At which share of Si replaced by Ge does the mean nearest-neighbour distance of HfSiO4 (F-43m) reach 1.755 Å, within 0.004 Å? To answer this I ran calculations with PBE in VASP. The calculations can only be carried out at 0, 25, 50 and 75 %, so the answer is limited to these settings.

I began at 25 %, which gave 1.706 Å. The result is too low, but a single run cannot indicate the direction. A second run at 50 % gave 1.731 Å.

Drawing a straight line through the last two results, one arrives at about 74 %. The closest setting available is 75 %, and it gave 1.756 Å. With this result the target is met within the tolerance, after three runs.